The target is a volume per atom of 12.533 Å³, within 0.600 Å³, and the candidates are 13 crystals that contain gallium. Calculations with MACE-MPA-0 in MACE 0.3.16 are run for one of them at a time.

We already know the mean atomic mass of all candidates, as follows.

| candidate | structure | mean atomic mass (u) |
|---|---|---|
| Ga6PN5 | P31m | 43.3 |
| TaGaC2 | R3m | 68.7 |
| Ga2SbAs | Pmm2 | 84.0 |
| GaCuTe2 | I-42d | 97.1 |
| YGa2InN4 | I-4m2 | 49.9 |
| GaFe2B2 | Cmmm | 40.6 |
| Ga2SiSe | I-42d | 61.6 |
| Ga2BiAs | P-4m2 | 105.8 |
| Ga2InAs2P | I-4m2 | 72.5 |
| LiTaGaS4 | Imma | 55.1 |
| GaAgTe2 | R-3m | 108.2 |
| Al4Ga4As5N3 | Pm | 50.2 |
| AlGaAsP | Pm | 50.7 |

For crystals that contain gallium, earlier results suggest that where the mean atomic mass is higher, the volume per atom is mostly larger as well. That points us toward the next candidate.

The search begins with LiTaGaS4, whose volume per atom turns out to be 19.803 Å³.

The result exceeds the target. Next comes Ga6PN5, with a lower mean atomic mass of 43.3 u, and it gives 12.971 Å³.

This is the crystal we were looking for, and the search ends here.